**Identification of a crystal with a prescribed effective hole mass among crystals that contain antimony**

Which of 8 crystals that contain antimony has an effective hole mass of 0.309 mₑ, within 0.040 mₑ, is examined here with PBE in GPAW 26.7.0, the effective hole mass being calculated for one candidate at a time. Earlier calculations provide the band gap for each candidate, as summarized below.

```
candidate              band gap (eV)
Al2Ga2SbAs3 (Fmm2)              0.57
Na2BiSbO4 (P1)                  1.28
ScPb2SbO6 (Imm2)                2.80
Sc2Sb2Te5Se (Pm)                0.84
Na3Ta2AgSb2O12 (R3)             2.07
AlBSbAs (P3m1)                  0.59
Al3Ga3SbAs5 (Cm)                0.40
AlGaSbAs (I2_12_12_1)           0.57
```

Earlier results indicate that, within crystals that contain antimony, the effective hole mass mostly rises with the band gap: those with a larger band gap have a larger effective hole mass. The search was directed on this basis. The search is begun with Na3Ta2AgSb2O12, giving 2.249 mₑ. The result lies above the target. Accordingly, Al3Ga3SbAs5, whose band gap of 0.40 eV is smaller, is calculated next and gives 0.120 mₑ. This result is too low, so a crystal with a larger band gap is taken next: AlBSbAs, with a band gap of 0.59 eV. It gives 0.231 mₑ. A straight-line estimate through the latest two results gives a band gap of about 0.72 eV. Of the candidates not yet calculated, Sc2Sb2Te5Se lies nearest, at 0.84 eV, and yields 0.510 mₑ. After four runs, the search was concluded without a match. A band gap between 0.59 eV and 0.84 eV is indicated for the sought crystal by the guiding rule and the data collected, but no untried candidate lies within that range. The nearest result was that of AlBSbAs, 0.231 mₑ.